The aim of this part was to find the biaxial strain in the (0001) plane at which the mean nearest-neighbour distance of Mo2TeSe2S (P3m1) reached 2.542 Å, within 0.001 Å. To answer this, calculations were run with rev-vdW-DF2 in Quantum ESPRESSO. For this question, the available settings were 0, +1, +2 and +3 %, and each run used one of these values.

The first run, at 0 %, gave 2.535 Å. At this point the value was too low. From physics, stretching a crystal usually moves its atoms apart. Following this, +2 % was run next and gave 2.550 Å. A straight line through the last two runs reached the target at about +0.9 %. The nearest available setting was +1 %, which gave 2.542 Å. Since this lay within the tolerance, no further runs were needed, and three runs had been made in total.